We want to find the strain along [001] under uniaxial stress at which BaTiO3 (P4mm) has a minimum direct gap of 2.21 eV, to within 0.01 eV. The calculations use PBE in VASP 6.6.1. In this set of calculations, runs are possible at -3, -2, -1 and 0 % and nowhere in between.

The first run, at 0 %, gives 2.34 eV.

We started at the edge of the range and landed too high. From here the search can only go one way, so we try −1 %. This gives 2.30 eV.

A linear estimate from the last two points puts the target near −3.2 %, so we run at −3 %, the closest setting, and get 2.21 eV.

That is within the tolerance, so the search ends here after three runs.

Here are all of these runs together, in the order in which we did them.

\begin{tabular}{lr}
\hline
strain (\%) & minimum direct gap (eV) \\
\hline
0 & 2.34 \\
-1 & 2.30 \\
-3 & 2.21 \\
\hline
\end{tabular}